We search 8 crystals of four elements for an effective electron mass of 0.35 mₑ, within 0.04 mₑ, calculating one candidate after another with PBEsol in VASP. For each candidate, the minimum direct gap is already known from earlier calculations, as listed here.

```
candidate   structure  minimum direct gap (eV)
LiSn2BiO6          R3                     2.73
ScAl3B4N8          Pm                     2.27
AlAg2BSe4         I-4                     1.28
Si2SnCO8         P3m1                     2.67
Cd4TeSeS2          Cm                     0.38
HfTi2SiO8        P2/m                     1.64
SrYGaO4          I4mm                     4.19
Al2Ga6As7P       P3m1                     0.62
```

In earlier results for crystals of four elements, the effective electron mass was mostly larger where the minimum direct gap was larger. This tells us which candidate to try next.

Starting with Al2Ga6As7P, we get 0.07 mₑ.

Below the target, so a larger minimum direct gap is next: AlAg2BSe4 with 1.28 eV. Result: 0.13 mₑ.

The result falls short, so we pick ScAl3B4N8, whose minimum direct gap is larger at 2.27 eV. We get 1.22 mₑ.

The linear estimate from the last two results is a minimum direct gap of about 1.48 eV. Of those left, HfTi2SiO8 is nearest at 1.64 eV: 1.06 mₑ.

Look at the interval first. The rule and the results put the wanted minimum direct gap between 1.28 eV and 1.64 eV. Then look at what is still untried: none of it lands in that interval. That leaves AlAg2BSe4 as the closest result, at 0.13 mₑ, after four runs.